Finding the biaxial strain in the (0001) plane that gives AlN (wurtzite) a target mean nearest-neighbour distance

For AlN (wurtzite) we ask which biaxial strain in the (0001) plane gives a mean nearest-neighbour distance of 1.883 Å within 0.001 Å. The answer comes from a series of MEAM calculations carried out in LAMMPS 22 Jul 2025. We can only run the calculation at the following settings: -1.2, 0, +1.2 and +2.4 %.

We start at +2.4 % and obtain 1.899 Å. The current value is too high, and since stretching a crystal usually moves its atoms apart, we choose +1.2 % for the next run. It yields 1.896 Å. That step helped but did not reach the target, so we continue to −1.2 % and get 1.883 Å. Since this lies within the tolerance, we stop here.

All the runs above appear in the table below, in the order in which they were performed.

| strain (%) | mean nearest-neighbour distance (Å) |
|---|---|
| 2.4 | 1.899 |
| 1.2 | 1.896 |
| −1.2 | 1.883 |